**Screening films that contain niobium for a given density of states near the Fermi level**

Among 14 films that contain niobium, one with a density of states near the Fermi level of 0.51 states/eV per atom, within 0.03 states/eV per atom, is sought. Candidates are calculated one at a time with PBEsol in the unnamed code.

The following values of mean nearest-neighbour distance for the candidates come from earlier calculations.

| candidate | crystal structure | film | mean nearest-neighbour distance (Å) |
|---|---|---|---|
| Ta2Nb2C3(11-20) | R3m | 6.2 Å | 2.075 |
| TaNb3Ru4(010) | Cmmm | 17.8 Å | 2.629 |
| Nb7Ru(100) | I4/mmm | 4.6 Å | 2.628 |
| TaNb2VRu4(010) | – | 12 Å, V at the surface | 2.556 |
| Ti3NbCN3(11-20) | R3m | 7.6 Å | 2.027 |
| Ti4NbRu5(101) | P4/m | 8.4 Å | 2.506 |
| Ta6Nb(10-10) | R-3 | 10.6 Å | 2.748 |
| TiNbO4(100) | Cmmm | 13.2 Å | 1.906 |
| NbO(110) | Pm-3m | 7.9 Å | 2.052 |
| TiNbGe4(110) | F222 | 6.5 Å | 2.523 |
| NbWO4(010) | Cmmm | 10.6 Å | 1.955 |
| Nb2Te3(100) | C2/m | 12.4 Å | 2.764 |
| TiNbSi4(0001) | – | 9 Å, Ti at the surface | 2.559 |
| HfNbCN(11-20) | R3m | 7.9 Å | 2.115 |

Among films that contain niobium, a larger mean nearest-neighbour distance mostly goes with a higher density of states near the Fermi level, according to earlier results. The choice of candidate follows this.

Calculated first, Ta6Nb(10-10) gives a density of states near the Fermi level of 1.26 states/eV per atom. The result is too high. Next is TiNbO4(100), whose mean nearest-neighbour distance is smaller at 1.906 Å, and it gives 0.47 states/eV per atom. A straight line through the last two results puts the target at a mean nearest-neighbour distance of about 1.949 Å. Of those left, NbWO4(010) comes nearest (1.955 Å), and it gives 0.45 states/eV per atom. Contrary to the rule of thumb, NbWO4(010) lands further from the target. Mean nearest-neighbour distance alone does not decide the outcome, and the search continues. Since the value is too low, Ti3NbCN3(11-20) follows, with its larger mean nearest-neighbour distance of 2.027 Å. The result is 0.50 states/eV per atom. Its result matches the target of 0.51 states/eV per atom within the tolerance, and the search stops after four runs.